### Picking a crystal by its shear modulus from crystals that contain hafnium

The task is to find, among 15 crystals that contain hafnium, a crystal whose shear modulus is 81.92 GPa within 5.00 GPa. I run r2SCAN+rVV10 in the unnamed plane-wave code for one candidate after another.

From earlier calculations I already know the mean nearest-neighbour distance of every candidate:

| candidate | structure | mean nearest-neighbour distance (Å) |
|---|---|---|
| HfTiPb2O6 | P4mm | 2.04 |
| HfAl2PbO6 | P4/mmm | 1.98 |
| MgHfAl2O6 | P4/mmm | 1.94 |
| HfAl2SnO6 | P4/mmm | 1.97 |
| MgHf2ZnO6 | R3 | 2.03 |
| Hf2SeS3 | P3m1 | 2.56 |
| Lu2Hf2O7 | Fd-3m | 2.11 |
| HfPdS4 | P2/m | 2.44 |
| HfPt3Se8 | C2/m | 2.53 |
| HfZnGe2O5 | P3m1 | 2.01 |
| Sr2HfPbO6 | Fm-3m | 2.23 |
| ZrHf2TiS8 | P2/m | 2.50 |
| HfCl4 | P2/c | 2.38 |
| Sr2HfGeO6 | Fm-3m | 2.08 |
| HfGeSn2O8 | Pm | 1.97 |

I choose the candidates using a trend from earlier results: among crystals that contain hafnium, the shear modulus is mostly lower where the mean nearest-neighbour distance is larger. For MgHfAl2O6, the first candidate, I get a shear modulus of 133.01 GPa. This is too high, so I take a crystal with a larger mean nearest-neighbour distance next: Sr2HfPbO6, whose mean nearest-neighbour distance is 2.23 Å. It gives 82.88 GPa. So this crystal is the one I wanted, and I stop here.